## Finding the share of Se replaced by P that sets the lattice parameter c of PdTeSe (P3m1)

The lattice parameter c of PdTeSe (P3m1) should come to 4.927 Å, give or take 0.007 Å. We vary the share of Se replaced by P and compute the lattice parameter c with PET-MAD-S 1.6 in UPET 0.3.1. The search is limited to 0, 11.11, 16.67 and 25 %. Runs at other settings are not possible.

At 11.11 %, the first run gives 5.027 Å. That is too high. We need a second point to see the trend and choose 0 %. The result is 5.063 Å. Wrong direction. We switch to the other side, at 16.67 %, and obtain 5.014 Å. Still short of the target. We go on to 25 %, which gives 4.931 Å. The result meets the tolerance. We stop here.